Which of 14 crystals that contain zinc has a band gap of 1.58 eV, within 0.08 eV? To answer this, we run LDA calculations in VASP 6.6.1, one candidate at a time.

Each candidate's formation energy is known from earlier calculations. The values are as follows.

```
candidate,structure,formation energy (eV/atom)
ZnGeN2,Pna2_1,-0.5133
MgZnCd4Se5S,Pm,-0.6864
ZnSnN2,Pca2_1,-0.1706
ZnSiN2,P3m1,-0.8014
CaZnSeS,P3m1,-1.2288
ZnHg2SeS2,Cm,-0.4095
ZnCu2SiTe4,I-42m,-0.1331
GdZn,CsCl type,-0.3528
ZnCd3Te3Se,R3m,-0.3988
CaZnO2,P-4m2,-2.3931
Mg2Zn3CdO6,Cm,-2.0496
Li3Zn2SbO6,C2/m,-2.0297
Zn4TeO7,F-43m,-1.5336
MgZnCu,Imma,-0.2150
```

The choice follows a trend from earlier results. In crystals that contain zinc, the band gap is mostly smaller when the formation energy is higher. We start with Li3Zn2SbO6, whose band gap comes out at 2.73 eV. Since the last value is too high, the next candidate is CaZnSeS, with a higher formation energy of −1.2288 eV/atom. We obtain 1.76 eV. Because the result is too high, we move to a higher formation energy and choose MgZnCd4Se5S (−0.6864 eV/atom). Its result is 0.80 eV. The value falls short of the target. We therefore try ZnSiN2, which has a lower formation energy of −0.8014 eV/atom, and obtain 0.94 eV. The search toward the target of 1.58 eV ends without a match. Based on the results and the rule I follow, the formation energy should lie between −1.2288 eV/atom and −0.8014 eV/atom, but none of the candidates I have not yet tried falls there. The closest value belongs to CaZnSeS: 1.76 eV.